The aim is to find which of 13 crystals that contain hafnium has a band gap of 0.646 eV to within 0.100 eV. Candidates are taken one at a time and calculated with r2SCAN in GPAW.

From earlier calculations, the formation energy of each candidate is already known. The values are listed below.

```
candidate   structure  formation energy (eV/atom)
Hf2Ga          I4/mcm                       -0.46
HfS          wurtzite                       -1.18
Hf2SnPb3O9       Amm2                       -2.37
HfTaN          P4/nmm                       -0.80
Hf2TiSiO8          Pm                       -3.29
HfNb2O6      P4_2/mnm                       -3.07
HfTaN            P31m                       -1.21
HfGe5Pb4          I-4                        0.26
NaSrHfNbO6      F-43m                       -3.18
HfTiO            P2/c                       -1.88
ZrHfTi2Si8         Cm                       -0.57
HfTiS4             Pc                       -1.54
ZrHfNb2S8        C2/m                       -1.49
```

In crystals that contain hafnium, as earlier results show, the band gap mostly decreases as the formation energy becomes higher. This served as our guide in the search.

The first candidate is NaSrHfNbO6, and its band gap comes out as 3.016 eV. The result is above the target. We therefore pick HfS, whose formation energy is higher at -1.18 eV/atom, and obtain 0.159 eV. A straight-line estimate through the latest two results gives a formation energy of about -1.52 eV/atom. Of the candidates not yet calculated, HfTiS4 lies nearest, at -1.54 eV/atom, and yields 0.584 eV. This is within the tolerance of the target value, so this crystal is the one we wanted and no further candidates need to be checked.